### Finding the biaxial strain in the (0001) plane that gives CdPbSeS (R3m) the wanted minimum direct gap

The aim was to find the biaxial strain in the (0001) plane at which CdPbSeS (R3m) has a minimum direct gap of 1.727 eV, to within 0.020 eV, using r2SCAN+rVV10 calculations in VASP 6.6.1. Calculations are available only at -1.5, 0, +1.5 and +3 %, so the answer is limited to these settings.

A first calculation at 0 % yields 1.696 eV. The value is below the target, but a single run gives no direction, so we tried -1.5 % next and obtained 1.737 eV. This lies within the tolerance around the target of 1.727 eV, so the search ends after two runs.